The question is simple to state: what pressure gives Zr3TiSe2O6 (Pm) a mean nearest-neighbour distance of 2.106 Å, to within 0.001 Å? Calculations with PBE in VASP 6.6.1 provide the answer. For this question, I am limited to 0, 3, 6 and 12 GPa.

My first run is at 0 GPa. The result is 2.111 Å. My result is too high at this point. Since pressure usually brings the atoms closer together, the next setting should be 3 GPa. It gives 2.106 Å. This is within the tolerance, so the search ends here.